I want to find which of the 11 crystals that contain aluminium reaches an effective electron mass of 0.210 mₑ, within 0.010 mₑ. To answer this I calculate one candidate at a time with PBE in VASP. The crystal structures were relaxed beforehand with PBEsol.

Earlier calculations give the band gap for each candidate, as follows.

```
candidate,structure,band gap (eV)
Al4GeO8,C2/m,3.85
Al2Ga2BiAs3,Fmm2,0.32
AlGaIn2S6,R3,1.01
Al2InAsP2,P3m1,1.41
YSc2Al2N5,R-3m,0.42
AlInS3,Cm,1.58
Al2GaBN4,Pm,3.70
AlGaIn4As4P2,P1,0.43
AlInAs2,P-4m2,0.73
Al3InO6,R-3,3.71
AlIn3O6,R3,1.83
```

I picked the candidate using earlier results for crystals that contain aluminium, where the effective electron mass is mostly larger when the band gap is larger.

The first candidate is Al2Ga2BiAs3, with an effective electron mass of 0.028 mₑ. Below the target, so next comes AlIn3O6, whose band gap is larger at 1.83 eV. It gives 0.211 mₑ. This crystal meets the criterion, so I stopped after two runs.